Screening crystals of three elements by effective electron mass

Target: an effective electron mass of 1.005 mₑ, give or take 0.020 mₑ. Candidates: 11 crystals of three elements. Method: LDA in GPAW 26.7.0, one crystal per run. The crystal structures were relaxed beforehand with r2SCAN, a different method from the one used here. Known band gaps of the candidates, from earlier calculations:

\begin{tabular}{lrr}
\hline
candidate & structure & band gap (eV) \\
\hline
Ga2HgSe4 & I-4 & 0.9 \\
PbHCl & P4/nmm & 1.5 \\
AlGa4As5 & R3m & 0.5 \\
Si4GeC5 & P3m1 & 1.6 \\
TaTl3O4 & I-43m & 2.4 \\
ZnCd3Se4 & Pm & 0.4 \\
YAlAs2 & P3m1 & 0.7 \\
Sc2GeS4 & Cccm & 0.7 \\
Al4AsP3 & Amm2 & 1.3 \\
ZnCd3Te4 & Pm & 0.5 \\
YAlO3 & R-3c & 5.0 \\
\hline
\end{tabular}

Among crystals of three elements, a larger band gap has mostly gone with a larger effective electron mass in earlier results, so the search uses that.

The first crystal calculated is Sc2GeS4. Result: 0.488 mₑ.

Since that is too low, we pick a crystal with a larger band gap, namely TaTl3O4 at 2.4 eV. It gives 0.455 mₑ.

TaTl3O4 moves us away from the target instead of toward it. The band gap alone does not settle it. We go on searching. Since that is too low, we pick a crystal with a larger band gap, namely YAlO3 at 5.0 eV. It gives 1.012 mₑ.

That matches the target of 1.005 mₑ, so this crystal is the one, found after three runs.